We ask what pressure brings the volume per atom of TiRu (CsCl type) to 14.324 Å³, allowing a deviation of 0.010 Å³. The answer is sought through calculations with r2SCAN in the unnamed plane-wave code. At our disposal are runs at the settings 0, 1.5, 3 and 4.5 GPa and at no others, and it is within this set that the answer has to be found.

At 4.5 GPa, the starting point, the result is 14.149 Å³.
It is known that pressure lowers the volume per atom. With the current value too low, this fixes the side on which the search must continue, and the run with 1.5 GPa returned 14.325 Å³.
With this value inside the tolerance, the search comes to an end.
Interpolating between the runs, one would reach exactly 14.324 Å³ at about 1.52 GPa.